Which of the crystals that contain zirconium has the formation energy we want

The goal: among 9 crystals that contain zirconium, find a formation energy of −0.820 eV/atom. Within 0.090 eV/atom is fine. The formation energy comes from PBE, run in ABINIT, candidate by candidate. First, the mean atomic mass. We already have it for all of them:

| candidate | structure | mean atomic mass (u) |
|---|---|---|
| BaZr2SnO6 | Amm2 | 53 |
| Sr2ZrSnO6 | Amm2 | 48 |
| ZrHf2C2N | P3m1 | 81 |
| Zr2HfTi4NbSi8 | Pmm2 | 54 |
| ZrNF | half-Heusler | 41 |
| ZrSi5N8 | R-3m | 25 |
| ZrW2 | cubic Laves | 153 |
| ZrCoP | half-Heusler | 60 |
| ZrCoSb | half-Heusler | 91 |

We look at earlier results for crystals that contain zirconium. Those with a higher mean atomic mass mostly show a higher formation energy. So we choose with that in mind.

Start with BaZr2SnO6. It comes out at −2.825 eV/atom. Too low. So next we want a higher mean atomic mass. That's ZrW2, at 153 u. It gives −0.148 eV/atom. The value is too high, so we move to a lower mean atomic mass. We take ZrCoSb (91 u) and get −0.742 eV/atom. That is close enough to −0.820 eV/atom. We are done after three runs.